### A target effective hole mass among crystals of space group R-3m

Question: which of 11 crystals of space group R-3m has an effective hole mass of 0.50 mₑ, within 0.06 mₑ? The effective hole mass is calculated with r2SCAN in VASP 6.6.1, one candidate at a time. The crystal structures were relaxed beforehand with PBE. Table: minimum direct gap for each candidate, from earlier calculations.

```
candidate  minimum direct gap (eV)
TiSi5N8                       1.35
Ag2ICl                        1.15
Li4AgCl5                      3.92
BaSr2P2O8                     6.26
BaMgC2O6                      4.78
Sc5In2N7                      1.92
HfTiO4                        2.11
Y2ScInN4                      1.92
Zr3Hf2O10                     4.16
Li4AgI5                       3.39
SiGe5N8                       2.55
```

Earlier results for crystals of space group R-3m show that those with a larger minimum direct gap mostly have a larger effective hole mass. This guides the choice.

Starting with Y2ScInN4, the calculation gives 0.58 mₑ.

The value exceeds the target, so the choice moves to a smaller minimum direct gap. TiSi5N8 (1.35 eV) gives 0.59 mₑ.

Here the rule of thumb fails: TiSi5N8 moved the result away from the target. Minimum direct gap is not the whole story. The search goes on. Since the value is too high, the next candidate has a smaller minimum direct gap: Ag2ICl, with 1.15 eV. Result: 0.50 mₑ.

Ag2ICl meets the target of 0.50 mₑ with 0.50 mₑ, after three runs.